**Finding the biaxial strain in the (100) plane at which TaPb2BiO6 (Amm2) reaches a target band gap**

The aim of this numerical experiment is to find the biaxial strain in the (100) plane at which the band gap of TaPb2BiO6 (Amm2) reaches 1.90 eV, within 0.05 eV, using PBEsol calculations in VASP. Within the present set of calculations, the setting can take only the values -3, -1.5, 0, +1.5 and +3 %, and values in between are not accessible.

Starting at −3 %, we obtain 0.95 eV. With the first run placed at the outermost setting and its result below the target, every remaining candidate lies on one side. The next step is −1.5 %, and it gives 1.21 eV. Fitting a straight line to the last two results suggests a setting of about +2.5 %. The run at +3 %, which is closest to this estimate, gives 1.89 eV. With this value inside the tolerance, the search is complete after three runs.